# Searching among crystals that contain sodium for a chosen formation energy

Which of 10 crystals that contain sodium reaches a formation energy of -1.61 eV/atom, within 0.10 eV/atom? To answer this, I computed the formation energy of one candidate at a time with PBE in VASP. The following table gives the previously calculated mean nearest-neighbour distance for each candidate.

| candidate | structure | mean nearest-neighbour distance (Å) |
|---|---|---|
| NaInPCl | P-6m2 | 2.58 |
| NaLaTi2O6 | I-42m | 2.08 |
| BaNa2MgP2O8 | P-3 | 1.81 |
| Na2Ta2S3O3 | R3 | 2.21 |
| BaNaAl8 | Cmmm | 2.82 |
| Na2TaNbP4 | C2/m | 2.63 |
| NaMo3Se3 | P6_3/m | 2.72 |
| Na2Ca2SbAs | P4mm | 2.98 |
| Rb3NaMg4F12 | Im-3m | 2.21 |
| CsNa2BO3 | Pmmn | 1.91 |

I chose candidates using a trend seen in earlier results for crystals that contain sodium: those with a larger mean nearest-neighbour distance mostly also have a higher formation energy. My first calculation was for Na2TaNbP4, giving -0.52 eV/atom. The value exceeds the target. I therefore chose a candidate with a smaller mean nearest-neighbour distance, namely Na2Ta2S3O3 (2.21 Å), and obtained -1.63 eV/atom. This crystal is therefore the one I was looking for.